**Search among crystals that contain scandium for a target refractive index**

Among 10 crystals that contain scandium, one with a refractive index of 2.17, within 0.04, was sought. Each candidate was calculated in turn with PBEsol in Quantum ESPRESSO.

Earlier calculations had already given the band gap of every candidate. These values are listed below.

| candidate | structure | band gap (eV) |
|---|---|---|
| YScIn2N4 | Pmm2 | 1.46 |
| ScPO4 | I4_1/amd | 4.70 |
| Sc2O3 | R-3c | 4.21 |
| ScTlF4 | P4/mmm | 4.44 |
| Sc3AlN4 | P-43m | 2.48 |
| CuScO2 | P6_3/mmc | 2.30 |
| ScCuS2 | P3m1 | 0.76 |
| ScAl2Ga3N6 | P-4m2 | 2.35 |
| ScAlGa2N4 | P-42m | 2.53 |
| ScAlGa2N4 | P-4m2 | 2.23 |

Among crystals that contain scandium, earlier results had shown that the refractive index was mostly lower where the band gap was larger. The candidates were picked with this in mind.

The calculation for ScTlF4, taken first, gave 1.67. This was too low, so a crystal with a smaller band gap came next: ScAlGa2N4 (P-42m), whose band gap was 2.53 eV. It gave 2.45. Since the value exceeded the target, Sc2O3, with its larger band gap of 4.21 eV, was taken next, giving 2.19. This was the crystal that was sought, and the search stopped after three runs.